### Locating a prescribed minimum direct gap within a set of crystals of space group Pm

Among 10 crystals of space group Pm, the aim is to find one with a minimum direct gap of 1.3 eV, within 0.1 eV. The minimum direct gap is calculated with PBEsol in Quantum ESPRESSO 7.5, one candidate at a time. The starting point is the volume per atom of each candidate, taken from earlier calculations. The table lists them.

| candidate | volume per atom (Å³) |
|---|---|
| Al3GaAs3P | 22.18 |
| HfGe2N4 | 13.68 |
| Al2InSbN4 | 13.49 |
| ZnCd3Se4 | 26.63 |
| ZnAl2SiN4 | 10.42 |
| KNaH2O2 | 12.99 |
| LiNbAlSbO6 | 11.87 |
| RbNaH2O2 | 15.74 |
| CsNaH2O2 | 18.02 |
| LaYScBiO6 | 15.10 |

Among crystals of space group Pm, a larger volume per atom mostly goes with a smaller value of the minimum direct gap, according to earlier results. The search uses this relation.

First, LiNbAlSbO6 is examined. Its minimum direct gap is 2.9 eV. The target lies below this value. The next crystal should have a larger volume per atom, and CsNaH2O2, at 18.02 Å³, is chosen. Its result is 2.6 eV. The value exceeds the target, so the search moves to a larger volume per atom. The next candidate, ZnCd3Se4, has 26.63 Å³. It yields 0.6 eV. A straight line through the last two results puts the target at a volume per atom of about 23.62 Å³. Of the remaining candidates, Al3GaAs3P comes nearest, with 22.18 Å³. It gives 1.2 eV. This crystal meets the target of 1.3 eV within the tolerance. Four runs were needed in total.